Using PET-OMAD-S in UPET, the maximum zone-centre phonon frequency without LO shift was calculated for one candidate at a time, to find which of 9 crystals that contain arsenic reaches 338 cm⁻¹, within 20 cm⁻¹.

The bulk modulus of each candidate is known from earlier calculations and listed below.

| candidate | structure | bulk modulus (GPa) |
|---|---|---|
| Al3In2As2P3 | R3m | 69 |
| Y2GaSn2As | Amm2 | 69 |
| Ga3In3As2N4 | P3m1 | 104 |
| K4CdAs2 | R-3m | 15 |
| Ga3InAsN3 | P3m1 | 118 |
| BSbAsP | R3m | 66 |
| Al3In3Sb5As | Pm | 47 |
| Al2In3As5 | Imm2 | 58 |
| Rb3As | P6_3/mmc | 11 |

Earlier results for crystals that contain arsenic show that those with a higher bulk modulus mostly have a higher maximum zone-centre phonon frequency without LO shift. This guides the choice of the next candidate. First in line is Ga3In3As2N4. Its maximum zone-centre phonon frequency without LO shift is 584 cm⁻¹. Since the value is too high, the next candidate should have a lower bulk modulus. That is BSbAsP, at 66 GPa, and it yields 787 cm⁻¹. Contrary to the rule of thumb, BSbAsP took the value further from the target. The bulk modulus is evidently not the only factor, so the search carries on. Since the value is too high, the next candidate should have a lower bulk modulus. That is Rb3As, at 11 GPa, and it yields 98 cm⁻¹. Too low, so we looked for a higher bulk modulus. The choice is Al3In3Sb5As, whose bulk modulus is 47 GPa, and the result is 325 cm⁻¹. This crystal is the one we were looking for, so the search stops here.